This entry determines the biaxial strain in the (001) plane at which the volume per atom of GaIn3Te4 (I422) reaches 32.507 Å³, within 0.070 Å³, using MACE-MPA-0 calculations in MACE. Calculations are available only at the following settings: 0, +1, +2 and +3 %.

The first run, at +3 %, gives 33.924 Å³. At this point the value is too high. From physics, stretching a crystal usually gives it more volume, so +1 % comes next, with a result of 32.990 Å³.

The last two runs, joined by a straight line, point to roughly 0.0 %. 0 % is the closest setting available and yields 32.531 Å³. The search is complete after three runs, since the result lies within the tolerance.